The aim was to find the biaxial strain in the (0001) plane at which the strain normal to the plane of Pb2TeSe (R-3m) reached 1.0 %, within 0.1 %. Each run was a PBE calculation in GPAW. The settings open to the runs were limited to -1, -0.5, +0.5 and +1 %.

The first calculation was done at -0.5 % and gave 0.5 %. At this point the result was too low. It is known that a crystal that is stretched in a plane usually gets thinner across it, so the search moved to -1 %. This gave 1.0 %. This met the target within the tolerance. In all, two runs were made.